Substitution energy across oxygen-doped crystals that contain nitrogen: finding a crystal with a set value

Problem: which of 11 oxygen-doped crystals that contain nitrogen has a substitution energy of −0.806 eV, within 0.090 eV? The substitution energy is calculated for one candidate at a time with PBEsol in the unnamed plane-wave code.

Before starting, we collect the distance to the site's neighbours of each candidate from earlier calculations in a table.

```
candidate  crystal structure                                                            defect  mean distance to neighbours (Å)
Y4TaN5                    I4                                         O-doped, cell of 40 atoms                           2.4128
V3GeN                   Cmcm                                         O-doped, cell of 30 atoms                           2.0099
Zr2CN                   Pmmm  O-doped, +3% biaxial strain in the (100) plane, cell of 32 atoms                           2.4123
Nb2AlN3                 C2/m                                         O-doped, cell of 36 atoms                           2.1874
WMoN2                   P3m1                                         O-doped, cell of 32 atoms                           2.2374
Sc4AlN5                 I4/m                                         O-doped, cell of 30 atoms                           2.2528
ScAl2GaN4                 Pm  O-doped, +3% biaxial strain in the (010) plane, cell of 32 atoms                           2.0788
Ta4N5                   I4/m                                         O-doped, cell of 36 atoms                           2.2403
Sc3InN4               P4/mmm                                         O-doped, cell of 32 atoms                           2.3009
Sn3N4                   P31c                                         O-doped, cell of 28 atoms                           2.0823
SiGe5N8                   Cc                                         O-doped, cell of 28 atoms                           1.9186
```

Since earlier results for oxygen-doped crystals that contain nitrogen show that a larger distance to the site's neighbours mostly comes with a lower substitution energy, the distance to the site's neighbours serves as a guide. For O-doped Sn3N4, the first candidate, the result is −2.469 eV. Too low, then. Next is O-doped SiGe5N8, whose distance to the site's neighbours of 1.9186 Å is smaller, and it yields −0.355 eV. The last two results, joined by a straight line, point to a distance to the site's neighbours of about 1.9535 Å. Nearest among those left is O-doped V3GeN (2.0099 Å), which yields −0.671 eV. A straight line through the last two results puts the target at a distance to the site's neighbours of about 2.0489 Å. Of the remaining candidates, O-doped ScAl2GaN4 (2.0788 Å) comes nearest and gives −0.833 eV. With this crystal the search ends after four runs.